Which of these 12 crystals of space group Cm has a volume per atom of 11.12 Å³, within 0.40 Å³? We calculate the volume per atom with PBE in VASP, one candidate at a time.

The table below lists the mean atomic mass of each candidate, which is already known.

| candidate | mean atomic mass (u) |
|---|---|
| Al3GaIn2N6 | 39 |
| YSc2Al3N6 | 29 |
| TiTaSiGe | 82 |
| SiGeN2O | 29 |
| Al2In3BN6 | 41 |
| Ga2In4As3N3 | 72 |
| CdCu2O3 | 48 |
| Al3In2SbAs4 | 73 |
| Mg2ScGa3O8 | 31 |
| Be3HgS4 | 44 |
| MgZn3S4 | 44 |
| MgIn2Cd2SiO8 | 45 |

Earlier results for crystals of space group Cm suggest a trend: a higher mean atomic mass usually comes with a larger volume per atom. The choice of candidates follows this trend.

Our first calculation is for Al3GaIn2N6, with a result of 12.47 Å³.

Since we are above the target, we move to a lower mean atomic mass. The candidate is Mg2ScGa3O8 (31 u), and it gives 11.33 Å³.

This result agrees with 11.12 Å³ within the tolerance, and the search ends with this crystal after two runs.